For AlGaIn2O6 (R3), the question is which strain along [11-20] under uniaxial stress gives a mean nearest-neighbour distance of 1.9548 Å, within 0.0009 Å. Calculations with MACE-MPA-0+D3(BJ), run in MACE, are used to answer it. Keep in mind that runs exist only for -3, -1.5, 0, +1.5 and +3 %, so the answer must be one of these settings.

At 0 %, the starting point, the result is 1.9619 Å. The value so far is too high. Since stretching a crystal usually moves its atoms apart, the next setting to try is -1.5 %, which gives 1.9543 Å. This meets the target within the tolerance, and the search stops after two runs. An interpolation between the runs puts the exact value of 1.9548 Å at about -1.40 %.